Among 13 crystals of space group P-6m2 that contain zirconium, we seek one with a density of states near the Fermi level of 1.33 states/eV per atom within 0.04 states/eV per atom. The calculations use PBEsol as implemented in GPAW, one candidate at a time.

For each candidate, the volume per atom is known from previous calculations. These values are shown below.

```
candidate  volume per atom (Å³)
ZrTi3N4                     9.9
ZrVN2                      10.0
ZrHf3N4                    11.5
ZrHfWC                     16.0
BaLu2Zr                    29.9
ZrAlInC                    16.4
YZrHf2                     23.6
ZrTiN2                     10.5
Zr3Hf2Ga                   21.2
ZrHfInC                    17.5
BaY2Zr                     31.8
ZrTi5                      17.6
Zr3Hf2Pb                   22.7
```

Among crystals of space group P-6m2 that contain zirconium, those with a larger volume per atom mostly have a higher density of states near the Fermi level, according to earlier results. The search uses this trend. We compute ZrTiN2 first and obtain 0.27 states/eV per atom. This falls short of the target. The next candidate has a larger volume per atom. We choose BaLu2Zr, with 29.9 Å³, which yields 1.19 states/eV per atom. The result undershoots. A larger volume per atom should help, so we take BaY2Zr (31.8 Å³). It returns 1.35 states/eV per atom. With this result inside the tolerance, the search identifies this crystal and stops.